### Which pressure gives Zn2CdHgS4 (Cm) the wanted volume per atom

Here is how I found the pressure at which Zn2CdHgS4 (Cm) has a volume per atom of 21.42 Å³, to within 0.09 Å³. All runs were done with MACE-MPA-0 in MACE. I should add that I can only run the calculations at 0, 1.5, 3 and 6 GPa and at nothing in between.

My starting point was 0 GPa, and the result there was 23.27 Å³. The value so far was too high, and since pressure lowers the volume per atom, the next setting had to lie on the side that corrects this. I chose 3 GPa, which gave 22.22 Å³. From a linear estimate based on the last two runs, the target should lie near 5.3 GPa, so I went to the nearest available setting, 6 GPa, and got 21.41 Å³. Since this lies within the tolerance, the search was complete after three runs.